I searched for the share of Al replaced by In at which the density of AlN (rock salt) is 5.235 g/cm³, give or take 0.200 g/cm³, using PET-OMat-S in UPET. For the setting itself, the options are limited to 0, 25, 50, 75 and 100 %.

I started at 75 %, which gave 7.332 g/cm³. Since the value was too high and a single run gives no direction, I tried 25 % next and got 5.333 g/cm³. That was close enough, so the search ended after two runs.